**Target lattice thermal conductivity at 300 K: a search through crystals that contain silicon**

This search covers 9 crystals that contain silicon. It looks for a lattice thermal conductivity at 300 K of 30.7 W/(m K), within 4.0 W/(m K). Each run is a PET-OMAD-S calculation in UPET for a single candidate.

The Debye temperature of each candidate is known from earlier calculations. The values are listed below.

```
candidate              elastic Debye temperature (K)
Si7Sn (Amm2)                                  440.07
Si5GeSn2 (Cmm2)                               338.80
Si9Pb (Imm2)                                  404.71
TiSi2C3 (I-4m2)                               700.45
Si7GeC8 (F-43m)                              1026.46
SiS2 (I-42d)                                  298.40
ZrPdSi (half-Heusler)                         353.81
FeSi (P2_13)                                  664.76
SiGe2 (I4_1/amd)                              369.58
```

For crystals that contain silicon, earlier results link the Debye temperature to the lattice thermal conductivity at 300 K. A higher Debye temperature mostly means a higher lattice thermal conductivity at 300 K. Candidates are chosen accordingly.

The first calculation is for SiS2. The result is 8.7 W/(m K). The value lies below the target. So the next candidate should have a higher Debye temperature. Si9Pb is chosen, at 404.71 K. Its result is 20.2 W/(m K). A straight line through the last two results puts the target at a Debye temperature of about 501.78 K. Among those left, Si7Sn comes nearest, at 440.07 K. It gives 30.9 W/(m K). Its value meets the target of 30.7 W/(m K) within the tolerance. The search stops with this crystal.